Which pressure gives AlP (zinc blende) a minimum direct gap of 3.91 eV, allowing 0.01 eV? The answer comes from calculations with r2SCAN, run in Quantum ESPRESSO. The crystal structures had been relaxed with PBEsol before these calculations. Runs can only be done at 0, 0.5, 1 and 1.5 GPa. Nothing in between is available.

The search begins at 1 GPa, with a result of 3.86 eV. With the value too low and no trend from one run, the next calculation at 0.5 GPa gives 3.81 eV. Joining the last two results by a straight line gives about 1.50 GPa for the target. At 1.5 GPa, the nearest setting, the result is 3.91 eV. This meets the tolerance, which ends the search after three runs.